Protocol: the pressure needed for a target minimum direct gap of ZnGa4CdO8 (F-43m)

I want to find the pressure at which ZnGa4CdO8 (F-43m) has a minimum direct gap of 3.939 eV, within 0.020 eV. For this, I run HSE06@PBE calculations in GPAW. All structures used here had first been relaxed with PBEsol. The protocol allows runs at 0, 2.5, 5, 7.5 and 10 GPa and at no other settings.

The first run, at 0 GPa, gives 3.604 eV.

The first run, at the extreme end of the available settings, gave a result that was too low, so only the settings on one side of it remain. I continue with 5 GPa, which gives 3.784 eV.

The linear estimate from the last two runs is about 9.3 GPa. The closest setting is 10 GPa. It gives 3.945 eV.

This is within the tolerance, so I stop here.